The question was which of these 10 crystals that contain carbon reaches a band gap of 1.18 eV, give or take 0.20 eV. I worked through them one by one with rSCAN in Quantum ESPRESSO 7.5. All structures had been relaxed with r2SCAN first, and I used them as they were. The mean atomic mass is already known for every candidate, and I list it below.

```
candidate            mean atomic mass (u)
CaCN2 (P6_3/mmc)                    20.03
Y3CCl5 (P-62m)                      50.66
TaW2Mo2C5 (P-6m2)                   80.06
TaCrAlC (P-3m1)                     67.98
SiC (Cm)                            20.05
TiTaNb2C4 (P2/m)                    57.83
Be2C (antifluorite)                 10.01
MgCN2 (P6_3/mmc)                    16.08
CsKPtC2 (P2/m)                      78.22
TaW2Mo2C5 (P3m1)                    80.06
```

Earlier results for crystals that contain carbon show that those with a higher mean atomic mass mostly have a smaller band gap, so I used that to guide my choice. The first crystal I calculated was CaCN2, which gave 3.88 eV. That was too high. I tried TaCrAlC next, with a mean atomic mass of 67.98 u, which is higher, and found 0.00 eV. A straight line through the last two results puts the target at a mean atomic mass of about 53.40 u. Of the crystals left, Y3CCl5 comes nearest (50.66 u), and it gave 1.32 eV. So this is the crystal I was looking for, and I stopped after three runs.